Among 16 crystals that contain carbon, we look for a formation energy of -0.61 eV/atom within 0.09 eV/atom, running r2SCAN calculations in VASP for one candidate at a time.

Earlier calculations provide the volume per atom of each candidate, listed below.

| candidate | structure | volume per atom (Å³) |
|---|---|---|
| Nb5SiC6 | P31m | 12.7 |
| Ru4SiC3 | R3 | 11.9 |
| Mo2SiC | Pmn2_1 | 12.9 |
| CaC2 | rutile | 17.3 |
| NbWSi2C4 | P3m1 | 11.9 |
| GePb2C | P-4m2 | 25.3 |
| TiMoCN | R3m | 10.0 |
| Zr5C2N3 | R-3m | 12.5 |
| ZnPCN | Fdd2 | 18.0 |
| HfTa2W2C5 | C2/m | 11.1 |
| Si8Ge3C5 | Cm | 13.7 |
| ZrNb2CN2 | Immm | 11.4 |
| Si3Ge2Sn3C4 | Cm | 16.5 |
| Hf3Nb3C2N4 | Cm | 11.4 |
| Ag4BC3 | P-6m2 | 13.8 |
| Zr4CrC2N3 | I4/mmm | 12.0 |

Earlier results for crystals that contain carbon show that those with a larger volume per atom mostly have a higher formation energy, and this guides the choice.

The first candidate is Ru4SiC3, and its formation energy comes out at 0.38 eV/atom.

Too high. We therefore turn to TiMoCN, whose volume per atom is smaller at 10.0 Å³, and obtain -0.88 eV/atom.

The linear estimate through the last two points is a volume per atom of 10.4 Å³. The nearest candidate still open is HfTa2W2C5, with 11.1 Å³. The result is -0.47 eV/atom.

The search ends without a match. The results so far and the rule that guides the search place the wanted crystal at a volume per atom between 10.0 Å³ and 11.1 Å³, but none of the untried candidates falls in that range. The closest result is that of HfTa2W2C5, at -0.47 eV/atom.